**A crystal with a set minimum optical phonon frequency among crystals that contain phosphorus**

One at a time, 12 crystals that contain phosphorus are calculated with PBE in VASP until one reaches a minimum optical phonon frequency of 62.35 cm⁻¹, within 6.00 cm⁻¹.

Earlier calculations provide these volumes per atom for the candidates:

<table>
<tr><th>candidate</th><th>volume per atom (Å³)</th></tr>
<tr><td>GdPd2P2 (I4/mmm)</td><td>16.873</td></tr>
<tr><td>YAg2P2 (I4/mmm)</td><td>18.750</td></tr>
<tr><td>K5PS4Cl2 (Amm2)</td><td>32.137</td></tr>
<tr><td>AlGa2P2N (Cm)</td><td>17.290</td></tr>
<tr><td>Co2P (antifluorite)</td><td>11.409</td></tr>
<tr><td>In3Sb2P (I-4m2)</td><td>32.893</td></tr>
<tr><td>CdHgPCl (Pmm2)</td><td>29.529</td></tr>
<tr><td>Mg2BeAsP (P3m1)</td><td>18.000</td></tr>
<tr><td>NiMoP2 (P6_3/mmc)</td><td>13.569</td></tr>
<tr><td>Al2PN (R-3m)</td><td>12.059</td></tr>
<tr><td>GaPO4 (P3_121)</td><td>13.592</td></tr>
<tr><td>Ga3AsPN (P3m1)</td><td>18.668</td></tr>
</table>

Among crystals that contain phosphorus, earlier results link a larger volume per atom to a lower minimum optical phonon frequency in most cases. The search uses this.

1. The search starts with Al2PN, which gives 187.49 cm⁻¹.
2. A larger volume per atom should lower the result, so YAg2P2 (18.750 Å³) follows and gives 41.00 cm⁻¹.
3. By a linear estimate from the last two results, the target lies near a volume per atom of 17.775 Å³. The closest candidate left is Mg2BeAsP (18.000 Å³), which yields 113.12 cm⁻¹.
4. Above the target. Next is Ga3AsPN, whose volume per atom is larger at 18.668 Å³, giving 60.97 cm⁻¹.

This is the crystal the search was looking for.